Among 11 crystals that contain iridium, we search for one with a density of states near the Fermi level of 0.673 states/eV per atom, within 0.020 states/eV per atom, calculating each candidate in turn with vdW-DF-cx in SIESTA. All calculations start from crystal structures that PBE has already relaxed.

For each candidate, the table lists the mean atomic mass, which is known beforehand.

```
candidate	structure	mean atomic mass (u)
AlCu2Ir	Cmmm	86.57
Nb3Ir	Pm-3n	117.73
Al4CuIr	I422	60.62
IrRu2	C2/m	131.45
TaCoIrRu	Pmmm	133.29
Al2Cu3Ir3	R-3m	102.66
Al5Ni2Cu2Ir	Cm	57.16
TiAlCoIr	P4mm	81.50
K2IrMoO6	P4/mmm	46.24
IrRu2	CdI2 type	131.45
LaIr2Si2	I4/mmm	115.90
```

For crystals that contain iridium, earlier results link the two properties: where the mean atomic mass is higher, the density of states near the Fermi level is mostly higher too. That pattern steers the search.

We begin with Al2Cu3Ir3, which gives 0.648 states/eV per atom. Since the value lies below the target, we choose LaIr2Si2 for its higher mean atomic mass, 115.90 u. Its result is 0.375 states/eV per atom. The result for LaIr2Si2 moves away from the target, against the rule of thumb, so the mean atomic mass is not all that counts. The search continues. Since the value lies below the target, we choose TaCoIrRu for its higher mean atomic mass, 133.29 u. Its result is 0.864 states/eV per atom. Too high. We turn to Nb3Ir, whose mean atomic mass is lower at 117.73 u, and obtain 0.672 states/eV per atom. This crystal fits the target, and the search finishes after four runs.